For WP2 (Cmc2_1), the thickness of a film with (010) faces giving a density of states near the Fermi level of 0.27 states/eV per atom, within 0.01 states/eV per atom, was sought. The runs used revPBE in VASP 6.6.1. The calculations used structures previously relaxed with PBEsol. Runs were available for 5.6, 11.1, 16.7 and 22.3 Å, and only for these.

A first run was made at 5.6 Å. It gave 0.77 states/eV per atom.

Next came 11.1 Å, which gave 0.36 states/eV per atom. It was chosen because the first run, made at an extreme setting, had given a value that was too high, leaving settings on one side only.

Since the last step had not gone far enough, the search continued to 22.3 Å. The result was 0.28 states/eV per atom.

The result lay within the tolerance of the target, so no further runs were made.

The table below lists each run described above, in chronological order.

```
thickness (Å)  DOS within 0.2 eV of the Fermi level (states/eV per atom)
5.6                                                                 0.77
11.1                                                                0.36
22.3                                                                0.28
```